Which of 11 crystals that contain manganese has a maximum atomic spin moment of 4.199 μB, within 0.070 μB? We calculated the maximum atomic spin moment one candidate at a time with r2SCAN in the unnamed plane-wave code.

For each candidate the volume per atom is already known from earlier calculations:

```
candidate                  volume per atom (Å³)
MnSnO3 (R-3)                               12.0
La2MnCdO6 (R-3)                            12.9
MnFe4Co2Pt (P4/mmm)                        12.4
MnNiF6 (R-3)                               11.4
MnHgO3 (cubic perovskite)                  10.6
MnFe3CoNi3 (Pmm2)                          11.6
Cs2MnS2 (Ibam)                             33.4
MnPt (CsCl type)                           15.1
MgMnF6 (Fm-3m)                             13.4
MnRhSb (half-Heusler)                      18.9
MnCu2SiS4 (Pmn2_1)                         18.4
```

In earlier results for crystals that contain manganese, the maximum atomic spin moment was mostly larger where the volume per atom was larger. The search uses this as a guide.

1. For La2MnCdO6, the first candidate, the maximum atomic spin moment is 2.647 μB.
2. Since the result is too low, we chose MnRhSb, whose volume per atom is larger at 18.9 Å³, and obtained 4.031 μB.
3. As this falls short of the target, we moved to Cs2MnS2, a crystal with a larger volume per atom (33.4 Å³), which gives 4.226 μB.

This is within the tolerance, so the crystal sought has been found after three runs.